The question for this part of the work was which of 10 crystals of space group R-3c reaches an elastic constant C11 of 226.5 GPa, within 10.0 GPa. We answered it with MACE-MPA-0 calculations in MACE, one candidate after another. As a starting point, the mean nearest-neighbour distance of each candidate, obtained in earlier calculations, is given in the table below.

```
candidate  mean nearest-neighbour distance (Å)
ScCoO3                                    1.96
ScInO3                                    2.08
ScAlO3                                    1.93
Al5Ni                                     2.72
Al5Cu                                     2.77
AlInS3                                    2.43
HgGeO3                                    2.03
ScGaO3                                    1.88
ScBO3                                     1.54
Na3AgO2                                   2.20
```

Since earlier work on crystals of space group R-3c found that a larger mean nearest-neighbour distance usually accompanies a lower elastic constant C11, the candidates were chosen with this in mind.

1. The first candidate was Na3AgO2, whose elastic constant C11 came out as 53.2 GPa.
2. Since the value lay below the target, the next candidate was ScBO3, which has a smaller mean nearest-neighbour distance of 1.54 Å, and its calculation returned 323.0 GPa.
3. A linear estimate from the latest two points places the target at a mean nearest-neighbour distance of about 1.78 Å, and ScGaO3, whose mean nearest-neighbour distance of 1.88 Å is closest among those left, gave 282.3 GPa.
4. Since the value lay above the target, the next candidate was ScInO3, which has a larger mean nearest-neighbour distance of 2.08 Å, and its calculation returned 242.0 GPa.

Taken together, the results so far and the rule that guided the search place the wanted crystal at a mean nearest-neighbour distance between 2.08 Å and 2.20 Å, yet none of the untried candidates falls in that range, so the search ends here without a match. The closest result was that of ScInO3, at 242.0 GPa.